Which of 13 crystals that contain palladium has a degree of spin polarisation near the Fermi level of 39.9 %, to within 1.0 %? The degree of spin polarisation near the Fermi level is calculated for one candidate after another with revPBE in FLEUR. As input, the calculations used structures previously relaxed with PBE.

Each candidate comes with a known mean atomic mass, listed here.

\begin{tabular}{lr}
\hline
candidate & mean atomic mass (u) \\
\hline
MnPdSb (half-Heusler) & 94 \\
FePd (CsCl type) & 81 \\
Fe3Pd (Cu3Au type) & 68 \\
Ni2Pd (CdI2 type) & 75 \\
FePd (P4/mmm) & 81 \\
NiPd (R-3m) & 83 \\
Co3NiPdPt (Pmm2) & 89 \\
Fe3Co2Pd (Cmmm) & 65 \\
NiPdPt2 (Pmmm) & 139 \\
Fe3NiPdPt (Pmm2) & 88 \\
Co5Pd3 (P-6m2) & 77 \\
Mn2PdIr (P4/mmm) & 102 \\
FeNiPdPt (Cmmm) & 104 \\
\hline
\end{tabular}

Guiding the choice is a rule from earlier results for crystals that contain palladium: as mean atomic mass rises, degree of spin polarisation near the Fermi level mostly falls. Starting with Co3NiPdPt, the calculation gives 72.6 %. Since the result is too high, NiPdPt2 is chosen next for its higher mean atomic mass of 139 u, and it gives 39.4 %. That matches 39.9 % closely enough, so the search stops after two runs.